Which of 8 sheets that contain zirconium has an ionisation energy of 6.798 eV, within 0.040 eV? The ionisation energy is calculated with LDA in Quantum ESPRESSO, one candidate at a time. The crystal structures had been relaxed with r2SCAN+D3(BJ) before these calculations.

Earlier calculations give the following band gap for each of the candidates.

```
candidate,form,band gap (eV)
ZrS2,single layer,1.09
ZrNCl,2 layers,1.80
ZrSe3,2 layers,0.34
ZrBrN,3 layers,1.74
ZrMo2O8,single layer,3.24
ZrSn3Se8,2 layers,0.20
ZrHfS4,2 layers,1.01
Zr2Se3S,single layer,0.49
```

For sheets that contain zirconium, earlier results indicate that the band gap and the ionisation energy tend to rise together: a larger band gap mostly means a higher ionisation energy. The choice of candidates follows this.

The first candidate is ZrSe3, and its ionisation energy comes out as 5.493 eV. The result lies below the target. The next candidate therefore has a larger band gap: ZrBrN, at 1.74 eV, which gives 6.628 eV. According to a straight line through the last two results, a band gap of about 1.95 eV should meet the target. The closest of the remaining crystals is ZrNCl, with 1.80 eV, which gives 6.821 eV. The crystal therefore meets the condition, and no further candidates need to be checked.